### Finding the strain along [001] under uniaxial stress that gives WMo (Cmmm) a chosen density

My aim was to find the strain along [001] under uniaxial stress for which the density of WMo (Cmmm) comes to 14.952 g/cm³ with an accuracy of 0.005 g/cm³. I did this with PBEsol in GPAW. My calculations are limited to the settings 0, +0.5, +1 and +1.5 %.

I began with a run at +1 %, which gave 14.922 g/cm³.

Because stretching a crystal usually lowers its density, and my value was too low, I tried +0.5 % next and obtained 14.952 g/cm³.

The result is within the tolerance, which ended the search after two runs.